This search covers 14 crystals of space group P-6m2 that contain oxygen. The goal is a formation energy of -1.287 eV/atom, within 0.050 eV/atom. Each candidate is calculated in turn with PBE+D3(BJ) in VASP 6.6.1. Earlier calculations give the mean nearest-neighbour distance for every candidate. They are listed here.

\begin{tabular}{lr}
\hline
candidate & mean nearest-neighbour distance (Å) \\
\hline
In2CdGeO6 & 2.0074 \\
In2CdSnO6 & 2.0917 \\
LiBiO2 & 2.2797 \\
IrWO4 & 2.0735 \\
NbVO4 & 2.0196 \\
VSbO4 & 2.0736 \\
In2CdSiO6 & 1.9507 \\
VInSe2O2 & 2.4149 \\
TiMoSe2O2 & 2.3208 \\
HfWO4 & 2.0865 \\
W3MoO8 & 2.0474 \\
WMo3O8 & 2.0395 \\
VBiSe2O2 & 2.4961 \\
NbWO4 & 2.0612 \\
\hline
\end{tabular}

Among crystals of space group P-6m2 that contain oxygen, a larger mean nearest-neighbour distance usually goes with a higher formation energy. The search uses this to pick the next candidate.

The first crystal tried is VBiSe2O2, with a formation energy of -0.679 eV/atom.

This is too high. So a crystal with a smaller mean nearest-neighbour distance is next: LiBiO2, with 2.2797 Å. It gives -1.443 eV/atom.

From a straight line through the last two results, the mean nearest-neighbour distance should be about 2.3239 Å. TiMoSe2O2, with 2.3208 Å, is the nearest one left. It gives -1.194 eV/atom.

Result: none found. The mean nearest-neighbour distance sought lies between 2.2797 Å and 2.3208 Å, judging by the search rule and the data gathered. Every candidate inside that window has already been tried. The best result belongs to TiMoSe2O2, at -1.194 eV/atom.